A search over the biaxial strain in the (001) plane for the in-plane stress of Cs2TeCl6 (Fm-3m)

At which biaxial strain in the (001) plane does the in-plane stress of Cs2TeCl6 (Fm-3m) come to -0.46 GPa, within 0.04 GPa? This is determined here with r2SCAN calculations carried out in the unnamed code. It should be kept in mind that the runs are restricted to the settings -2, -1, +1 and +2 %.

At +1 %, the first run gives a value of 0.18 GPa.

More stretching needs more tensile stress, as is known from physics. With the current value too high, this fixes the side on which the next setting lies, and -2 % was therefore run. Its result was -0.46 GPa.

The value now agrees with the target of -0.46 GPa within the tolerance, and the search is complete after two runs.